Calculations with MACE-MPA-0 in MACE 0.3.16 are used to find the biaxial strain in the (001) plane at which the volume per atom of TaWSiC (C2/m) matches 13.01 Å³, with a tolerance of 0.04 Å³. Runs were possible at -1.2, 0, +1.2 and +2.4 % only, and the discussion below is confined to these settings.

At +2.4 %, the initial calculation yields a value of 13.29 Å³. At 0 %, the calculation gives 12.93 Å³. This setting was selected because the preceding value was too high and because stretching a crystal usually gives it more volume. Since the results at 0 % and +2.4 % bracket the target, an intermediate setting, +1.2 %, is chosen next. The result is 13.11 Å³. Although the target of 13.01 Å³ falls between the results obtained for 0 % and +1.2 %, which are neighbouring settings, neither result lies within the tolerance. Of the two, 0 % comes closest, giving 12.93 Å³. A straight line drawn between the two results would meet the target at roughly +0.5 %.